### Finding the biaxial strain in the (110) plane at which TiNiSi2 (P4/mmm) reaches a target strain normal to the plane

To find the biaxial strain in the (110) plane that brings the strain normal to the plane of TiNiSi2 (P4/mmm) to 1.272 % (tolerance 0.100 %), we ran a series of PBEsol calculations in VASP 6.6.1. Only the settings -1.5, -0.75, +0.75 and +1.5 % are accessible in the present set of runs.

The first run, at +0.75 %, gives -0.544 %.

At this stage the result was too low. It is known that a crystal that is stretched in a plane usually gets thinner across it, so -0.75 % was chosen next, giving 0.587 %.

The linear estimate from the last two runs is about -1.66 %. Choosing the nearest setting, -1.5 %, gives 1.220 %.

The result agrees with the target of 1.272 % within the tolerance, so the search stopped here.